Surface energy across films with (10-10) faces: finding a crystal with a set value

Problem: which of 14 films with (10-10) faces has a surface energy of 1.7 J/m², within 0.1 J/m²? The surface energy is calculated for one candidate at a time with PBEsol in GPAW 26.7.0.

Here are the candidates together with their mean nearest-neighbour distance, taken from earlier calculations.

```
candidate        crystal structure    film  mean nearest-neighbour distance (Å)
ReB2(10-10)               P6_3/mmc   7.5 Å                               1.9001
ZrTa2C3(10-10)               P-3m1  11.0 Å                               2.1165
Ta2GaC(10-10)             P6_3/mmc  13.4 Å                               2.2986
ScAuGe(10-10)               P6_3mc  14.9 Å                               2.6575
In(10-10)                      hcp   5.8 Å                               3.1243
Ti2NbAl3(10-10)              P-3m1   7.8 Å                               2.6541
FeGe(10-10)                 P6/mmm  11.3 Å                               2.4095
NbC(10-10)               NiAs type   5.4 Å                               2.1338
AlP(10-10)               NiAs type   9.3 Å                               2.4850
SiC(10-10)               NiAs type   5.0 Å                               1.9715
Hf2S(10-10)               P6_3/mmc   8.7 Å                               2.5491
Sc2In(10-10)              P6_3/mmc   4.3 Å                               2.9147
CoPdSn2(10-10)               P-3m1   3.4 Å                               2.5156
BaTaS3(10-10)             P6_3/mmc  11.7 Å                               2.6139
```

Among films with (10-10) faces, earlier results show that the surface energy is mostly lower where the mean nearest-neighbour distance is larger. This rule guides the search.

1. The first candidate is SiC(10-10), whose surface energy comes out as 2.9 J/m².
2. To bring the result down, the search picks a crystal with a larger mean nearest-neighbour distance: Ta2GaC(10-10) (2.2986 Å). It gives 3.1 J/m².
3. For Ta2GaC(10-10), the outcome runs against the tendency, so mean nearest-neighbour distance does not account for everything. The search goes on. To bring the value down, ScAuGe(10-10) is calculated (mean nearest-neighbour distance 2.6575 Å, larger): 1.7 J/m².

This is the crystal we were looking for, so the search ends.